# Matching a target band gap across crystals that contain scandium

We search 12 crystals that contain scandium for one with a band gap of 0.98 eV, within 0.10 eV, and calculate each candidate in turn with PBEsol in FLEUR. The crystal structures used here are relaxed beforehand with PBE.

For each candidate we already know the mean atomic mass, as listed below.

| candidate | structure | mean atomic mass (u) |
|---|---|---|
| Sc2GeTe2Se2 | Imm2 | 82.2 |
| YScAl2N4 | Pm | 30.5 |
| ScHf2Nb | Pmm2 | 123.7 |
| ScFe6Sn6 | P6/mmm | 84.0 |
| YSc2Al2N5 | R3m | 30.3 |
| Sc2AlGaAs4 | P4/mmm | 60.8 |
| Sc4Al3N7 | C2/m | 25.6 |
| YSc4N5 | C2/m | 33.9 |
| ScCo3B2 | P6/mmm | 40.6 |
| Sc2GeTe4 | Cccm | 96.1 |
| ScAlO3 | R-3c | 24.0 |
| ScAlO3 | I4/mcm | 24.0 |

We choose candidates using a trend from earlier results for crystals that contain scandium: where the mean atomic mass is higher, the band gap is mostly smaller.

First comes YSc4N5, with a result of 0.00 eV.

The result is too low. Next comes ScAlO3 (R-3c), whose mean atomic mass is lower at 24.0 u, and it yields 3.94 eV.

Fitting a straight line to the last two results gives about 31.4 u for the mean atomic mass. The closest candidate left is YScAl2N4 (30.5 u), which yields 2.24 eV.

No untried candidate lies in the range the search now points to. The results and the search rule call for a mean atomic mass between 30.5 u and 33.9 u. The closest we get is 0.00 eV, for YSc4N5, so the search ends without a match.